We search 11 crystals of space group P1 for one with a density of 4.11 g/cm³ to within 0.30 g/cm³, computing each candidate in turn with PBEsol in VASP 6.6.1.

The mean atomic mass of each candidate is already known and listed below.

```
candidate  mean atomic mass (u)
NaScTe2                   80.79
Ga2SbP3                   59.02
Ta4O                     147.96
Si3Ge5                    55.93
Hf8Si13                   85.38
Zr5Au7Sn4                144.36
TiO                       31.93
Zn5Ru4Sn7                 97.63
Si7Ge9                    53.14
Ga7ReAs8                  79.60
VN2                       26.32
```

The choice of the next candidate follows a trend seen in earlier results for crystals of space group P1: a higher mean atomic mass mostly accompanies a higher density. For Ga2SbP3, the first candidate, the density comes out as 4.85 g/cm³. Since the value lies above the target, we choose Si7Ge9, a crystal with a lower mean atomic mass (53.14 u). It returns 4.11 g/cm³. Si7Ge9 gives 4.11 g/cm³, which meets the target of 4.11 g/cm³. In total, two runs were needed.